Finding the pressure that gives CuBiO2 (P3m1) a chosen band gap

The task is to find the pressure at which CuBiO2 (P3m1) has a band gap of 0.997 eV, to within 0.004 eV. The calculations use mBJ in VASP. The structures were not relaxed with the same method: that step was done earlier with PBE. Only the following settings are available for runs: 0, 4, 8 and 16 GPa.

At 0 GPa, the starting point, the result is 1.010 eV.
The result at the extreme setting exceeds the target, which leaves settings on a single side. Of these, 8 GPa is the next to run, and it returns 0.934 eV.
The target lies between the results at 0 GPa and 8 GPa, so we try 4 GPa, which lies between them. It gives 0.989 eV.
Between 0 GPa and 4 GPa, which are adjacent settings, the result crosses the target of 0.997 eV. Neither of them is within the tolerance, however. Of the two, 4 GPa comes closest with 0.989 eV. Drawing a straight line between the two results, we would expect the target at about 2.5 GPa.